Biaxial strain in the (0001) plane as a handle on the in-plane stress of Tl (hcp)

We look for the biaxial strain in the (0001) plane that gives Tl (hcp) an in-plane stress of 0.248 GPa, within 0.050 GPa, using PBE calculations in the unnamed code. Keep in mind that calculations are possible at -1, -0.5, +0.5 and +1 % only.

The search begins at -1 %, which gives -0.483 GPa. So far the result is too low, and it is known that more stretching needs more tensile stress. The search therefore continues with -0.5 % and obtains -0.235 GPa. Taking a straight line through the last two points, the target falls at about +0.47 %. Running at the nearest setting, +0.5 %, gives 0.231 GPa. With this, the result is within the tolerance and we stop after three runs.